**C (single layer): determination of the biaxial strain in its plane required for a specified mean nearest-neighbour distance**

We require the biaxial strain in its plane that brings the mean nearest-neighbour distance of C (single layer) to 1.3815 Å (tolerance 0.0040 Å). Runs were made with Quantum ESPRESSO 7.5 at the rVV10 level. The settings that can be calculated are -3, -1.5, 0, +1.5 and +3 %. Values in between cannot be run.

The initial run was made at 0 % and gave 1.4266 Å. The result stands too high, and stretching a crystal usually moves its atoms apart. On that basis -3 % is chosen next and gives 1.3838 Å. This is within tolerance of the target, so the search ends after two runs.